For TaVTe8 (P422), the share of Te replaced by Se giving a volume per atom of 23.472 Å³, to within 0.300 Å³, was sought through a series of calculations with PBE in GPAW. Calculations could be carried out only at 0, 37.5, 50, 87.5 and 100 %.

The run at 100 % came first and gave 22.468 Å³. The first run, at an extreme setting, had fallen short of the target. With only one direction open, 87.5 % came next. Its result was 23.327 Å³. The result at 87.5 %, 23.327 Å³, met the target of 23.472 Å³, which ended the search after two runs.